Search over biaxial strain in the (001) plane for a target volume per atom in GaB5P6 (Cm)

The question is at which biaxial strain in the (001) plane the volume per atom of GaB5P6 (Cm) reaches 12.65 Å³, within 0.02 Å³. Calculations with MACE-MPA-0 in MACE 0.3.16 answer it. Runs are available only at -0.75, 0, +0.75 and +1.5 %.

The first setting is 0 %. It gives 12.81 Å³. So far the result is too high. Because stretching a crystal usually gives it more volume, the search moved to -0.75 %. That run gave 12.65 Å³. The search finished after two runs. The last result is within the tolerance.